Finding the strain along [001] under uniaxial stress that gives AlCo (CsCl type) a chosen uniaxial stress

For AlCo (CsCl type) we are looking for the strain along [001] under uniaxial stress that gives a uniaxial stress of 2.068 GPa, with a tolerance of 0.400 GPa. The calculations use optB88-vdW in CP2K. The list of possible settings is short: -2, -1, +1 and +2 %. Nothing outside that list can be run.

Starting at -1 %, we get -2.467 GPa. Here the physics tells us where to go: more stretching needs more tensile stress. Our value is too low, so we step to +1 % and get 2.114 GPa.

This is close enough to 2.068 GPa, and we can stop after two runs. Interpolating between the runs, the value of exactly 2.068 GPa would sit at about +0.98 %.